## Search among films that contain zinc for a given ionisation energy

The question here is which of 10 films that contain zinc has an ionisation energy of 4.68 eV, within 0.06 eV. I calculated the ionisation energy for one candidate at a time with PBEsol in GPAW 26.7.0. I took the structures from an earlier relaxation with r2SCAN. The band gap of each candidate is known from earlier calculations and is listed in the following table.

```
candidate,crystal structure,film,band gap (eV)
MgZnO2(11-20),P3m1,6.5 Å,2.20
ZnHgTeSe(11-20),P3m1,12.9 Å,0.69
ZnSnSb2(110),I-42d,4.4 Å,0.56
Zn2BeSe2S(11-20),P3m1,9.5 Å,2.36
ZnHgS2(10-10),P6_3mc,6.8 Å,0.98
Zn2BeTeS2(010),Imm2,3.9 Å,2.15
Zn2CdS3(100),Cmc2_1,17.8 Å,1.96
ZnO(10-10),wurtzite,11.4 Å,0.86
ZnHgSeS(11-20),R3m,8.1 Å,1.22
ZnWO4(010),P2/c,11.4 Å,2.84
```

Earlier results for films that contain zinc show that those with a larger band gap mostly have a higher ionisation energy, and I used this to guide the choice.

1. A first calculation for ZnWO4(010) gave 7.17 eV.
2. This is too high, so I turned to a crystal with a smaller band gap: ZnSnSb2(110), whose band gap is 0.56 eV. It gave 4.73 eV.

With this result inside the tolerance, this crystal is the one sought, found after two runs.